At which biaxial strain in the (0001) plane does KAlMo2O8 (P-3m1) reach a strain normal to the plane of 1.166 %, within 0.200 %? Runs with PET-OMat-S in UPET 0.3.1 answer this. Only -2.4, -1.2, +1.2 and +2.4 % are open for calculation.

Run 1: +2.4 %, result -2.032 %. As a crystal that is stretched in a plane usually gets thinner across it, a value that is too low calls for a step toward -1.2 %. That run gives 1.165 %. The target is met within tolerance after two runs. No further runs.